This section looks for one among 13 crystals of three elements with a band gap of 3.6 eV, within 0.2 eV. Candidates are calculated one at a time with r2SCAN+rVV10 in the unnamed plane-wave code.

The table lists each candidate with its mean atomic mass, which is already known.

<table>
<tr><th>candidate</th><th>structure</th><th>mean atomic mass (u)</th></tr>
<tr><td>La2PI2</td><td>P-3m1</td><td>112.5</td></tr>
<tr><td>ScOF</td><td>P4/nmm</td><td>26.7</td></tr>
<tr><td>MgCO3</td><td>R-3c</td><td>16.9</td></tr>
<tr><td>BaPtSb</td><td>P-6m2</td><td>151.4</td></tr>
<tr><td>CdCO3</td><td>R-3c</td><td>34.5</td></tr>
<tr><td>Hf2N2O</td><td>P2_1/m</td><td>80.2</td></tr>
<tr><td>K3GaF6</td><td>Fm-3m</td><td>30.1</td></tr>
<tr><td>ZrSn2O4</td><td>I-4</td><td>56.1</td></tr>
<tr><td>Bi2Te2Se</td><td>R-3m</td><td>150.4</td></tr>
<tr><td>HgGeCl4</td><td>I-4</td><td>69.2</td></tr>
<tr><td>CaZnF4</td><td>I4_1/a</td><td>30.2</td></tr>
<tr><td>CsSnI3</td><td>cubic perovskite</td><td>126.5</td></tr>
<tr><td>K2NiF4</td><td>I4/mmm</td><td>30.4</td></tr>
</table>

Among crystals of three elements, the mean atomic mass and the band gap mostly move in opposite directions. So a higher mean atomic mass points to a smaller band gap. This guides the next choice.

K3GaF6 is the first candidate. Its band gap is 7.0 eV.

The result is too high. The next candidate is Hf2N2O, with a higher mean atomic mass of 80.2 u. It gives 1.5 eV.

On a straight line through the last two points, the target lies at a mean atomic mass of about 61.1 u. ZrSn2O4, with 56.1 u, is nearest among those left. Its result is 1.2 eV.

The result for ZrSn2O4 moved away from the target. This goes against the rule of thumb. So the mean atomic mass is not all that counts. The search goes on. With the result below the target, the next choice is CaZnF4, which has a lower mean atomic mass of 30.2 u. Its result is 6.0 eV.

A linear estimate from the last two results places the target near a mean atomic mass of 43.1 u. The closest remaining candidate is CdCO3 (34.5 u). It gives 3.5 eV.

The value is close enough to 3.6 eV. This crystal is therefore the answer.